Target volume per atom for Pb5Te3Se2 (C2/m): a search over the biaxial strain in the (001) plane

This section describes how I searched for the biaxial strain in the (001) plane at which the volume per atom of Pb5Te3Se2 (C2/m) equals 29.73 Å³ within 0.04 Å³, with calculations at the LDA level in CP2K 2026.2. Only -1, -0.5, 0, +0.5 and +1 % can be used as settings.

At 0 %, the first calculation yields 30.07 Å³. The value so far is too high. Since stretching a crystal usually gives it more volume, I moved to -0.5 %, which gave 29.86 Å³.

A straight line through the last two runs reaches the target at about -0.81 %. The nearest available setting is -1 %, which gives 29.65 Å³. I could not find a setting within the tolerance. The target of 29.73 Å³ falls between the results for the adjacent settings -1 % and -0.5 %. The nearest result is that of -1 %, 29.65 Å³. Linear interpolation between the two gives an estimate of about -0.81 % for the target.